Question: at which biaxial strain in the (0001) plane does the density of SnC (P6_3mc) reach 6.47 g/cm³, within 0.02 g/cm³? Calculations with r2SCAN in VASP 6.6.1 answer it. Only the following settings are available: 0, +1, +2 and +3 %.

At +3 %, the first run gives 6.42 g/cm³. Because stretching a crystal usually lowers its density and the current value is too low, the next setting to try is +2 %. This yields 6.53 g/cm³. No setting meets the tolerance. +2 % and +3 % are neighbouring settings. The target 6.47 g/cm³ lies between their results, but neither result is close enough. The closer one is +3 %, with 6.42 g/cm³. A straight line between the two results reaches the target at about +2.5 %.